**Searching crystals that contain aluminium for a target band gap**

This search goes through 15 crystals that contain aluminium to find one with a band gap of 2.002 eV within 0.080 eV. Candidates are calculated one by one using revTPSS in VASP.

From earlier calculations we already know the mean nearest-neighbour distance of every candidate. The values are collected here:

```
candidate,mean nearest-neighbour distance (Å)
AlSb (R-3m),3.14
ScAlN2 (P-4m2),1.98
TaAlPb2O6 (P4/mmm),2.09
Al2SbP (P3m1),2.46
Sc2AlN3 (P-3m1),2.17
AlMo (Cmmm),2.68
InAlN2 (R3m),1.98
AlGaSbN (P-6m2),2.36
AlGaIr2 (P4/mmm),2.60
Ta3Al3Ru2 (Pmm2),2.65
AlAgS2 (I-42d),2.34
BaZrAl2O6 (I-42m),2.02
AlInP2 (P3m1),2.42
AlIn3N4 (P-43m),2.01
AlBAs2 (Pmn2_1),2.17
```

For crystals that contain aluminium, earlier results suggest that the mean nearest-neighbour distance and the band gap move in opposite directions: a larger mean nearest-neighbour distance mostly means a smaller band gap. The choice of candidate follows this rule.

Our first candidate, BaZrAl2O6, gives a band gap of 2.984 eV.

Since the result is too high, the next candidate should have a larger mean nearest-neighbour distance. We take AlAgS2 (2.34 Å) and get 2.077 eV.

Its value is close enough to 2.002 eV, which makes it the crystal we wanted. The search took two runs.